**Adjusting the strain along [100] under uniaxial stress to reach a set transverse strain in Y2Sc3N5 (C2/m)**

The strain along [100] under uniaxial stress at which the transverse strain of Y2Sc3N5 (C2/m) attains 0.319 %, within 0.030 %, was located by means of PBEsol calculations in VASP 6.6.1. Runs are available at -1.6, -0.8, +0.8 and +1.6 % and at no other settings.

The search started at +0.8 %, where the value obtained was -0.155 %. The current result was too low, and given that a crystal that is stretched in one direction usually shrinks across it, the appropriate next setting was -0.8 %. This run returned 0.165 %. A straight line through the last two points reaches the target at about -1.57 %. The nearest available setting is -1.6 %, which gave 0.338 %. The result is within the tolerance, and no further runs were needed. In total the search took three runs.